This search looks for the strain along [1-100] under uniaxial stress that gives PtS2 (CdI2 type) a volume per atom of 17.272 Å³, allowing 0.004 Å³. All runs are done in GPAW with PBE+D3(BJ). Runs are possible only at the following settings: 0, +1, +2 and +3 %.

Starting point: 0 %, with a result of 17.247 Å³. The current value is too low. Since stretching a crystal usually gives it more volume, the next run moves to +2 %, which gives 17.291 Å³. The last two runs define a straight line that meets the target at about +1.1 %. At +1 %, the nearest setting available, the result is 17.274 Å³. The value is within the tolerance. The search ends.